The question is which of 10 crystals that contain lead has a formation energy of -3.01 eV/atom, to within 0.10 eV/atom. We answer it with LAK calculations in VASP, one candidate at a time.

We list the known mean atomic mass of all candidates below.

| candidate | mean atomic mass (u) |
|---|---|
| CaTi2PbO6 (P4/mmm) | 44 |
| CdPbP2 (I-42d) | 95 |
| WPb2TeO8 (I-4) | 71 |
| SrPt2PbO6 (P-6m2) | 78 |
| SrSn2PbO6 (P-6m2) | 63 |
| TiSnPb2O6 (P4mm) | 68 |
| SnPbO3 (cubic perovskite) | 75 |
| Si2Ge4SnPb (I-4) | 84 |
| BaTi2PbO6 (Pmm2) | 54 |
| K2PbBr6 (P4/mnc) | 85 |

We rely on earlier results for crystals that contain lead, in which a higher mean atomic mass mostly accompanies a higher formation energy, to select among the candidates.

The first candidate, TiSnPb2O6, gives -2.22 eV/atom. The value exceeds the target, and we choose BaTi2PbO6, whose mean atomic mass is lower at 54 u. It gives -3.05 eV/atom. This crystal meets the requirement, and no further candidates need checking.